**Finding the pressure that gives YAlN2 (P3m1) a desired maximum zone-centre phonon frequency without LO shift**

We want to find the pressure at which YAlN2 (P3m1) has a maximum zone-centre phonon frequency without LO shift of 697 cm⁻¹, to within 2 cm⁻¹, using PET-OMAD-S calculations in UPET 0.3.1. Calculations are available only at the following settings: 0, 1.5, 3 and 6 GPa.

The search opens with a run at 6 GPa, which gives 733 cm⁻¹. Starting at the limit of the range, the first run gave too high a value. The remaining settings all lie on one side of it. Of these, 3 GPa comes next. Its run gives 717 cm⁻¹. A linear estimate from the last two points puts the target near -0.8 GPa, so we run at 0 GPa, the closest setting, and obtain 698 cm⁻¹. This is within the tolerance, so the search ends here after three runs.

It is useful to see these runs side by side, so the table below repeats each of them in the order in which it was made.

| pressure (GPa) | max. phonon at Γ, no LO shift (cm⁻¹) |
|---|---|
| 6 | 733 |
| 3 | 717 |
| 0 | 698 |